**Determination of the biaxial strain in the (001) plane yielding a specified volume per atom for NiRuGe2 (P2_1/m)**

Calculations with PBEsol in Quantum ESPRESSO were used to find the biaxial strain in the (001) plane at which NiRuGe2 (P2_1/m) attains a volume per atom of 14.196 Å³, within 0.030 Å³. Runs are restricted to the settings -2.4, -1.2, 0, +1.2 and +2.4 %.

At 0 %, the first calculation yielded 13.863 Å³.

Because stretching a crystal usually gives it more volume, a value that is too low indicates on which side the next setting should lie. Accordingly, +2.4 % was tried, with a result of 14.191 Å³.

The value agrees with the target of 14.196 Å³ within the tolerance, and the search was therefore stopped after two runs.